The aim here is to find the biaxial strain in the (001) plane that gives SnO2 (rutile) a band gap of 2.926 eV, within 0.030 eV. I ran the calculations with PBE0 in VASP. I took the crystal structures as relaxed with PBE and did not relax them again. The settings are limited to -3, -1.5, 0, +1.5 and +3 %, so any run has to use one of them.

The search began at 0 %, with a result of 3.084 eV. The result lies above the target, but one run says nothing about the direction, so I added a run at -3 %. That gave 3.401 eV. Following a straight line through the last two runs leads to about +1.5 %. The nearest available setting, +1.5 %, gave 2.945 eV. Since this lies within the tolerance, no further runs were needed. The search took three runs in total.